## Finding the biaxial strain in the (0001) plane that gives Ti4AlN3 (P6_3/mmc) a chosen in-plane stress

The task is to find the biaxial strain in the (0001) plane at which Ti4AlN3 (P6_3/mmc) has an in-plane stress of 9.71 GPa, give or take 1.00 GPa. We use PBEsol in VASP and try one setting after another. Only -2.4, -1.2, +1.2 and +2.4 % are available as settings for the runs, and any answer must be chosen from among them.

To get started, we calculate at +1.2 % and obtain 5.51 GPa.

Because the current value is too low, we need to push it the other way. Here a basic physical fact helps: more stretching needs more tensile stress. Following it, we choose +2.4 % and obtain 10.25 GPa.

The result lies within the tolerance, which means the search is finished. Reaching 9.71 GPa took two runs.